## Matching a wanted maximum zone-centre phonon frequency without LO shift within a set of crystals that contain platinum

We now ask which of 9 crystals that contain platinum has a maximum zone-centre phonon frequency without LO shift of 234 cm⁻¹, within 3 cm⁻¹. The maximum zone-centre phonon frequency without LO shift is calculated with r2SCAN in the unnamed plane-wave code, one candidate at a time. The following table shows the mean atomic mass for all candidates, taken as known.

```
candidate,structure,mean atomic mass (u)
AgPt3,Cu3Au type,173.3
PtMo,P4/mmm,145.5
Fe2PtSi,F-43m,83.7
PtWGe2,Heusler,131.0
NiPt,P4/mmm,126.9
PtRh,P4/nmm,149.0
AlPt,R-3m,111.0
BaPtSb,P-6m2,151.4
TiNi2Pt,Heusler,90.1
```

To choose among the candidates, we use a trend seen in earlier results for crystals that contain platinum: those with a higher mean atomic mass mostly show a lower maximum zone-centre phonon frequency without LO shift. For AlPt, the first crystal we calculate, the maximum zone-centre phonon frequency without LO shift is 311 cm⁻¹. This is too high, so we turn to a crystal with a higher mean atomic mass: AgPt3, whose mean atomic mass is 173.3 u. It gives 198 cm⁻¹. From a linear estimate based on the last two runs, the target should lie at a mean atomic mass near 153.5 u. The closest candidate left is BaPtSb, with 151.4 u. Its result is 173 cm⁻¹. With BaPtSb, the value moved away from the target rather than towards it. The mean atomic mass alone does not settle the question, so the search continues. We are below the target, and a crystal with a lower mean atomic mass comes next: NiPt, at 126.9 u. Its result is 236 cm⁻¹. This crystal is the one we were looking for, so the search ends here.